## Selecting by band gap from a set of crystals that contain oxygen

Which of 12 crystals that contain oxygen has a band gap of 4.5 eV, within 0.2 eV? The band gap is calculated with PBE in GPAW, one candidate at a time. Before these calculations, the structures were relaxed with a different method, PBEsol. The table below lists the candidates with their mean atomic mass, which is already known.

| candidate | mean atomic mass (u) |
|---|---|
| GaAgHg2O4 (P2/m) | 80 |
| CdSO4 (I-4) | 35 |
| HfSiSn2O8 (Pmmm) | 48 |
| Sr4Ta2AlGaO12 (P4/m) | 50 |
| Sr2IrSnO6 (P4/mmm) | 58 |
| Mg2SiGeO6 (R3) | 25 |
| Ba2ZrTiO6 (Pmm2) | 51 |
| ScTaGe2O6 (P4/mmm) | 47 |
| KLaZr2O6 (P4/mmm) | 46 |
| Nb4AsP3O16 (P1) | 33 |
| Y2SiGeO7 (C2/m) | 36 |
| TiCuO2 (R-3m) | 36 |

For crystals that contain oxygen, earlier results suggest that the band gap tends to be smaller when the mean atomic mass is higher. We let this guide the search.

The first candidate is GaAgHg2O4, and its band gap comes out as 0.0 eV. We are below the target, so we move to KLaZr2O6, with a lower mean atomic mass of 46 u. Its result is 3.1 eV. Drawing a straight line through the last two points, we expect the target near a mean atomic mass of 31 u. The closest remaining candidate is Nb4AsP3O16, at 33 u, which yields 2.2 eV. Here the guide fails, since Nb4AsP3O16 moved away from the target. The mean atomic mass is only part of the story, so we keep searching. Since the value is too low, we look for a lower mean atomic mass. Mg2SiGeO6, at 25 u, gives 4.6 eV. This crystal meets the requirement, and we stop here after four runs.